Which of 17 crystals of space group P3m1 has a maximum zone-centre phonon frequency without LO shift of 499 cm⁻¹, within 40 cm⁻¹? The maximum zone-centre phonon frequency without LO shift is calculated with PBEsol in the unnamed plane-wave code, one candidate at a time. Earlier calculations give the mean nearest-neighbour distance of each candidate:

```
candidate      mean nearest-neighbour distance (Å)
Ga2In4As3P3                                 2.4808
Si3SnO8                                     1.6321
AlGa3Si4Pb4H4                               2.0904
Zn2Pb2TeSe2S                                2.5745
Zn5PbTe3Se3                                 2.5516
GaInSb2                                     2.6973
Zn2CdSe3                                    2.4701
HfTa2SiC4                                   2.0055
Ge11Sn                                      2.4773
AlGaIn4N6                                   2.0309
In2TlP3                                     2.5543
TiAl2Mo3C2                                  2.2591
Ca4As2S                                     2.7250
Si3Ge5                                      2.3997
Al5InAs6                                    2.4721
TaWMoP3                                     2.4556
TaSi2C3                                     1.9296
```

Among crystals of space group P3m1, a larger mean nearest-neighbour distance mostly goes with lower values of maximum zone-centre phonon frequency without LO shift, according to earlier results. The search uses this. Calculated first, Ca4As2S gives 308 cm⁻¹. That is too low, so a crystal with a smaller mean nearest-neighbour distance comes next: Zn5PbTe3Se3, with 2.5516 Å. It gives 221 cm⁻¹. Zn5PbTe3Se3 does not follow the rule of thumb: its result is further from the target. Other factors besides the mean nearest-neighbour distance play a part, and the search continues. Since the value fell short of the target, the next candidate was chosen with a smaller mean nearest-neighbour distance. The calculation for TiAl2Mo3C2 (2.2591 Å) yielded 695 cm⁻¹. A linear estimate from the last two results points to a mean nearest-neighbour distance of about 2.3800 Å. The nearest remaining candidate is Si3Ge5, at 2.3997 Å, which gives 473 cm⁻¹. This crystal is the one looked for, found after four runs.